# Which of the films with (11-20) faces that contain arsenic has the wanted electron affinity

Which of these 8 films with (11-20) faces that contain arsenic has an electron affinity of 3.94 eV, within 0.03 eV? To find out, we calculate the electron affinity candidate by candidate, with PBE in GPAW. All structures had first been relaxed with r2SCAN, and the calculations were then done on those structures.

The following table gives the band gap for each candidate, as obtained in earlier calculations.

\begin{tabular}{lrrr}
\hline
candidate & crystal structure & film & band gap (eV) \\
\hline
Al2InAs3(11-20) & P3m1 & 8.2 Å & 1.225 \\
AlGaBAs3(11-20) & P3m1 & 7.7 Å & 0.855 \\
AlGaInAs3(11-20) & P3m1 & 8.2 Å & 1.206 \\
BaAgAs(11-20) & P6\_3/mmc & 9.0 Å & 0.419 \\
Al3AsPN(11-20) & P3m1 & 3.7 Å & 1.651 \\
KSn2AsBr2(11-20) & P-6m2 & 8.3 Å & 0.626 \\
Al2GaAs3(11-20) & P3m1 & 8.0 Å & 1.171 \\
PbSbAsO6(11-20) & P312 & 10.4 Å & 2.574 \\
\hline
\end{tabular}

For films with (11-20) faces that contain arsenic, earlier results suggest a simple trend: the band gap and the electron affinity tend to rise together, so a larger band gap mostly means a larger electron affinity. We let this trend guide the search.

The first candidate is KSn2AsBr2(11-20), and its electron affinity comes out as 3.50 eV.

The result is below the target. We therefore choose a candidate with a larger band gap, namely Al2InAs3(11-20) at 1.225 eV, and obtain 4.00 eV.

A linear estimate gives a band gap of about 1.153 eV. Among the remaining candidates, Al2GaAs3(11-20) comes closest at 1.171 eV. It gives 3.95 eV.

This crystal is the one we were looking for, so the search ends here.